**Density of VMnP2 (Pmn2_1) as a function of strain along [100] under uniaxial stress**

For VMnP2 (Pmn2_1), which strain along [100] under uniaxial stress gives a density of 5.902 g/cm³? Within 0.004 g/cm³ is close enough. Calculations with AM05 in SIESTA will tell. Runs are only possible at -3, -2, -1 and 0 %.

To begin, we take 0 %. This yields 5.816 g/cm³. The current value is too low. It is known that stretching a crystal usually lowers its density. This points towards −1 %, which gives 5.844 g/cm³. A straight line through the last two runs reaches the target at about −3.1 %. The nearest setting available is −3 %. It gives 5.903 g/cm³. This meets the target of 5.902 g/cm³. We stop here.